### Finding a crystal with a set band gap among crystals that contain silicon

I search 10 crystals that contain silicon for a band gap of 7.510 eV ± 0.200 eV, calculating one candidate after another with PBE0@PBE in GPAW 26.7.0. Structures had been relaxed with PBE prior to these runs.

Each candidate's mean atomic mass is known in advance. The table gives it.

```json
[
  {"candidate": "SiGeSn2C2N8", "structure": "Pm", "mean atomic mass (u)": 33.87},
  {"candidate": "Si13Ge3", "structure": "Cm", "mean atomic mass (u)": 36.44},
  {"candidate": "ZrSi4GeN8", "structure": "Pm", "mean atomic mass (u)": 27.73},
  {"candidate": "Si4GeSnN8", "structure": "Pm", "mean atomic mass (u)": 29.70},
  {"candidate": "RuSi", "structure": "P2_13", "mean atomic mass (u)": 64.58},
  {"candidate": "ZrSi2O6", "structure": "C222", "mean atomic mass (u)": 27.04},
  {"candidate": "ZrSiO4", "structure": "F-43m", "mean atomic mass (u)": 30.55},
  {"candidate": "ZnSiN2", "structure": "Pna2_1", "mean atomic mass (u)": 30.37},
  {"candidate": "Si5Ge", "structure": "P3m1", "mean atomic mass (u)": 35.51},
  {"candidate": "Si2SnO6", "structure": "C2", "mean atomic mass (u)": 30.10}
]
```

For crystals that contain silicon, earlier results show mean atomic mass and band gap mostly moving in opposite directions: a higher mean atomic mass usually means a smaller band gap. I pick candidates accordingly.

My first run is for ZrSiO4. The band gap is 7.220 eV. Below the target, so the next candidate should have a lower mean atomic mass. Si2SnO6, at 30.10 u, gives 5.830 eV. Contrary to the rule of thumb, the result for Si2SnO6 drifted away from the target. The mean atomic mass is not the only factor. Since the value falls short, I move to a lower mean atomic mass and choose ZrSi2O6 (27.04 u). The result is 7.493 eV. This is the crystal I was looking for, so the search ends here.